The aim is the strain along [0001] under uniaxial stress at which SiC (P3m1) has a density of 3.27 g/cm³, to within 0.01 g/cm³. Calculations use PBEsol in VASP 6.6.1. Only the settings -2, -1, 0, +1 and +2 % are available for calculation, and no values in between can be run.

The search begins at 0 %, with a result of 3.22 g/cm³. It is known that stretching a crystal usually lowers its density. Because the current value is too low, the next run used -1 % and obtained 3.24 g/cm³.

By a straight line through the last two runs, the target lies at about -2.5 %. Taking the nearest setting, -2 %, the result is 3.27 g/cm³. Since the result is within the tolerance, the search ends.